The task is to identify, among 13 crystals of three elements, a crystal whose transverse speed of sound equals 3.3 km/s within 0.1 km/s. Calculations are performed with MACE-MPA-0 in MACE 0.3.16 for one candidate at a time.

Values of the mean nearest-neighbour distance from earlier calculations are available for all candidates and are listed below.

| candidate | structure | mean nearest-neighbour distance (Å) |
|---|---|---|
| Ca3GeS | Pnma | 2.8099 |
| CoAgAu2 | Pmm2 | 2.8155 |
| TiTaMo2 | P4mm | 2.7513 |
| AlInO3 | P6_3/mmc | 1.9541 |
| Sr3TiO5 | I4/mcm | 2.1652 |
| B4AsP3 | P-43m | 1.9839 |
| TiVGe | P-62m | 2.5707 |
| AlCuIr | Imma | 2.5109 |
| TiSiO4 | F-43m | 1.6589 |
| ZnCo2As | Heusler | 2.5091 |
| HfPt7Si8 | Pm | 2.4491 |
| AlGaSe3 | R32 | 2.5469 |
| SrCuO2 | P4/mmm | 2.1404 |

Since earlier results for crystals of three elements show a lower transverse speed of sound mostly accompanying a larger mean nearest-neighbour distance, this relation serves as a guide in the search.

The calculation for AlCuIr, the first candidate, yields 2.3 km/s.

This is too low, so the next candidate should have a smaller mean nearest-neighbour distance. We choose Sr3TiO5, whose mean nearest-neighbour distance is 2.1652 Å, and obtain 2.8 km/s.

By a straight line through the last two results, the target lies near a mean nearest-neighbour distance of 1.8195 Å. AlInO3 comes closest among the rest (1.9541 Å) and gives 3.9 km/s.

The straight line through the last two results hits the target near 2.0692 Å in mean nearest-neighbour distance. Of the crystals left, SrCuO2 is nearest, with 2.1404 Å. It comes out at 3.3 km/s.

This lies within the tolerance around the target of 3.3 km/s, so this crystal is the one sought, found after four runs.